The strain along a shortest lattice vector under uniaxial stress is sought at which the minimum direct gap of ZrS2 (single layer) reaches 1.560 eV, within 0.010 eV. This is answered by calculations with LDA in GPAW 26.7.0. No settings other than 0, +1, +2 and +4 % can be used for the runs.

The search is started at +4 %. The result is 1.289 eV.

Too low a value was returned by the first run. That run had been made at an extreme setting. For this reason the remaining candidates all lie on one side, and +2 % is taken next. The result is 1.419 eV.

A straight line through the last two runs reaches the target at about -0.2 %. The nearest available setting is 0 %. It gives 1.562 eV.

This is within the tolerance, and the search ends.